The aim is to find the pressure that gives Al3B4N7 (Cm) a density of 2.69 g/cm³, to within 0.02 g/cm³. We run calculations with r2SCAN+rVV10 in the unnamed plane-wave code to find it. Only the following settings are possible for the runs: 0, 2, 4, 6 and 8 GPa.

At 0 GPa, the first run gives 2.45 g/cm³. The result was too low, so the setting had to change. From physics, pressure raises the density. This points to 4 GPa, which gave 2.68 g/cm³. That is close enough to the target of 2.69 g/cm³. The search stops here.